Which of these 14 films that contain aluminium has a minimum direct gap of 0.5 eV, within 0.1 eV? We find out by calculating one candidate after another with r2SCAN in the unnamed plane-wave code.

Earlier calculations give the mean nearest-neighbour distance for each candidate, as follows.

| candidate | crystal structure | film | mean nearest-neighbour distance (Å) |
|---|---|---|---|
| Sc3AlN4(11-20) | R-3m | 6.2 Å | 1.9950 |
| Al2GaAs2P(11-20) | P3m1 | 4.0 Å | 2.3403 |
| Y2Sc3AlN6(010) | C2/m | 14.6 Å | 2.1585 |
| Al4GaSb5(100) | Imm2 | 6.5 Å | 2.6567 |
| Al2GaIn2As5(11-20) | R3m | 6.2 Å | 2.4940 |
| Al5As3P2(11-20) | R3m | 4.0 Å | 2.3373 |
| Al3GaP2N2(11-20) | P3m1 | 3.5 Å | 1.9748 |
| AlN(110) | zinc blende | 6.2 Å | 1.8173 |
| AlGaAsP(010) | Cm | 17.7 Å | 2.3755 |
| ScZnAlO4(11-20) | R3m | 6.4 Å | 1.8793 |
| AlGaIn2Sb4(010) | Cm | 4.5 Å | 2.6635 |
| ScAlN2(110) | P4/mmm | 19.3 Å | 2.1081 |
| Mg2AlAgS4(100) | I-42m | 8.5 Å | 2.2931 |
| KAlClF3(100) | – | 7 Å, Cl at the surface | 1.9359 |

Earlier results for films that contain aluminium show that those with a larger mean nearest-neighbour distance mostly have a smaller minimum direct gap. That guides the choice here. The first crystal calculated is Al2GaIn2As5(11-20). Result: 0.9 eV. Since that is too high, we pick a crystal with a larger mean nearest-neighbour distance, namely Al4GaSb5(100) at 2.6567 Å. It gives 0.5 eV. This is the crystal that was sought, with a value matching 0.5 eV.